Problem: at which biaxial strain in the (001) plane does the volume per atom of ZrHfSn2S8 (C2/m) reach 24.633 Å³, within 0.090 Å³? Calculations with r2SCAN in VASP 6.6.1 answer this. Only the following settings are available for calculation: -2.4, -1.2, 0, +1.2 and +2.4 %.

At −2.4 %, the first run yields 22.805 Å³. The value so far is too low. Since stretching a crystal usually gives it more volume, the next run uses −1.2 %. It gives 23.248 Å³. A straight line through the last two runs reaches the target at about +2.6 %. The nearest available setting is +2.4 %, which gives 24.585 Å³. The result lies within the tolerance, and the search stops here, after three runs.